The question is at which biaxial strain in the (0001) plane the in-plane stress of WMo3Se4S4 (P3m1) reaches 5.3 GPa, within 0.6 GPa. I answer it with MACE-MPA-0+D3(BJ) calculations in MACE. Runs are available only at -2, -1, +1 and +2 %.

At +1 % the result is 2.7 GPa.

It is known that more stretching needs more tensile stress. The value I have is too low, so I stepped to +2 % on the appropriate side and obtained 5.1 GPa.

This value is acceptable, and I stopped the search.